Finding the strain along [010] under uniaxial stress that gives SnPb5Se2S4 (C2/m) a chosen volume per atom

Calculations with PBE in VASP are used to find the strain along [010] under uniaxial stress at which SnPb5Se2S4 (C2/m) has a volume per atom of 28.023 Å³. A deviation of up to 0.030 Å³ is accepted. The available settings are -3, -1.5, 0, +1.5 and +3 %, and no others can be run.

The search starts at 0 %. The result is 27.725 Å³.

So far the result is too low. It is known that stretching a crystal usually gives it more volume. This points to +1.5 % as the next setting, which gives 27.885 Å³.

A straight line through the last two runs reaches the target at about +2.8 %. The nearest available setting is +3 %, which gives 28.042 Å³.

This is within the tolerance, and the search ends after three runs.